Tuning the share of P replaced by Sb to reach a chosen density in GaP (zinc blende)

The goal is a density of 5.407 g/cm³ for GaP (zinc blende), within 0.060 g/cm³. We look for the share of P replaced by Sb that gives it. The runs use MS-PBEl in VASP. The catch is that runs exist for 0, 25, 50, 75 and 100 % and for nothing in between.

The first run is at 0 %. It gives 4.046 g/cm³. At the extreme setting used first, the computed value is too low. The remaining settings lie on a single side, and 50 % is taken next. It gives 4.906 g/cm³. The last two runs define a straight line. That line reaches the target around 79 %. So we go to 75 %, which gives 5.262 g/cm³.

Still short of the target, though moving the right way. At 100 % we get 5.412 g/cm³. That result falls inside the tolerance. The search ends here, with four runs in total. Between the runs, interpolation gives about 99.2 % for a value of exactly 5.407 g/cm³.